# Biaxial strain in the (0001) plane as a means of setting the basal-plane Drude plasma energy of Mg (hcp)

For Mg (hcp), the question is which biaxial strain in the (0001) plane brings the basal-plane Drude plasma energy to 7.51 eV, within 0.01 eV. This is answered by calculations with PBE+D3 in VASP. Runs are limited to 0, +0.5, +1 and +1.5 %, and no intermediate settings are available.

At 0 %, the starting point, the result is 7.45 eV.
A value that is too low at the outermost setting leaves only one direction for the search. The next run therefore used +1 %, and the value obtained was 7.55 eV.
A linear estimate from the last two results places the target near +0.60 %. We therefore run at +0.5 %, the closest available setting, and obtain 7.51 eV.
With this, the target of 7.51 eV is met within the tolerance, and the search stops here.